**Screening crystals of three elements for a required formation energy**

We look among 14 crystals of three elements for one with a formation energy of −0.52 eV/atom, to within 0.07 eV/atom. Each candidate is calculated separately with rev-vdW-DF2 in VASP. The mean atomic mass is already known for every candidate and is listed below.

```json
[
  {"candidate": "BaSnO2", "structure": "P4/nmm", "mean atomic mass (u)": 72},
  {"candidate": "MnGeO2", "structure": "C2/m", "mean atomic mass (u)": 40},
  {"candidate": "CdGeSe", "structure": "P3m1", "mean atomic mass (u)": 88},
  {"candidate": "WSbF", "structure": "P-6m2", "mean atomic mass (u)": 108},
  {"candidate": "SrSnO2", "structure": "P2_1/m", "mean atomic mass (u)": 60},
  {"candidate": "HfSn3Se8", "structure": "P-3m1", "mean atomic mass (u)": 97},
  {"candidate": "SiPb5O8", "structure": "P-1", "mean atomic mass (u)": 85},
  {"candidate": "Ga3In5Se8", "structure": "P3m1", "mean atomic mass (u)": 88},
  {"candidate": "TaMo3Te8", "structure": "P-6m2", "mean atomic mass (u)": 124},
  {"candidate": "Sb4Te5Se", "structure": "P2/m", "mean atomic mass (u)": 120},
  {"candidate": "Zn2In2S5", "structure": "R3m", "mean atomic mass (u)": 58},
  {"candidate": "GeBi2Se4", "structure": "R-3m", "mean atomic mass (u)": 115},
  {"candidate": "TaNbS4", "structure": "C2/m", "mean atomic mass (u)": 67},
  {"candidate": "FeNiI4", "structure": "C2/m", "mean atomic mass (u)": 104}
]
```

Among crystals of three elements, a higher mean atomic mass has mostly gone with a higher formation energy in earlier results, and this guides which candidate to try next.

1. First up is Sb4Te5Se, with a calculated formation energy of −0.16 eV/atom.
2. That is above the target, so the next candidate should have a lower mean atomic mass: WSbF, whose mean atomic mass is 108 u. It gives −0.14 eV/atom.
3. With WSbF, the value moved further from the target, which the rule of thumb did not predict. Mean atomic mass alone is not enough, so we keep searching. To bring the value down toward the target, we try a lower mean atomic mass. HfSn3Se8, at 97 u, gives −0.55 eV/atom.

This crystal falls within the tolerance of the target, so the search ends with it.